The aim of this part of the work was to locate the pressure for which the change in volume per atom of Sr2HfTiO6 (P4/mmm) equals -2.57 % within a tolerance of 0.10 %. The calculations were carried out with PBE in VASP. Since runs are possible only at 1.5, 3, 4.5 and 6 GPa, the answer is restricted to these values.

An initial calculation at 1.5 GPa yields -0.89 %. With the first run at the edge of the range giving too high a value, the search could continue in one direction only, and the run at 3 GPa then gave -1.74 %. A straight line through the last two results reaches the target at about 4.5 GPa. The nearest available setting is 4.5 GPa, which gives -2.55 %. The result is thus within the tolerance, and the search concluded after three runs in total.